# Which of the crystals of four elements has the minimum direct gap we are after?

We have 12 crystals of four elements and want one whose minimum direct gap is 5.25 eV, give or take 0.20 eV. The minimum direct gap is calculated with VASP 6.6.1 at the LAK level, one crystal at a time. A separate method, r2SCAN, was used to relax the crystal structures before these calculations were run.

The table below lists the mean atomic mass of each candidate, which is already known.

| candidate | mean atomic mass (u) |
|---|---|
| PbHBrO (Pnma) | 76 |
| La2MgSiO6 (P4/mmm) | 43 |
| AlGaIn3P5 (R3m) | 60 |
| Hf2Al3C2N3 (Imm2) | 50 |
| AlGaSbAs (Cm) | 73 |
| Ca6Sb3Br2Cl (P31m) | 67 |
| SrCa3Zn2N4 (Amm2) | 39 |
| K2AuSbCl6 (Fm-3m) | 61 |
| Ge2BiSbTe5 (Cm) | 124 |
| K2PO3F (Pnma) | 25 |
| Ca2TaInO6 (I4/m) | 47 |
| HfSi2GeO8 (P2) | 36 |

For crystals of four elements, earlier results suggest that the minimum direct gap is mostly smaller where the mean atomic mass is higher. This is our guide in choosing the next candidate.

1. First, Hf2Al3C2N3: the calculation gives 0.75 eV.
2. That is too low, so we pick a crystal with a lower mean atomic mass: HfSi2GeO8, whose mean atomic mass is 36 u. It gives 4.73 eV.
3. The result is below the target, so the next candidate should have a lower mean atomic mass. We choose K2PO3F, with 25 u, and get 5.14 eV.

This lies within the tolerance, so we have found our crystal after three runs.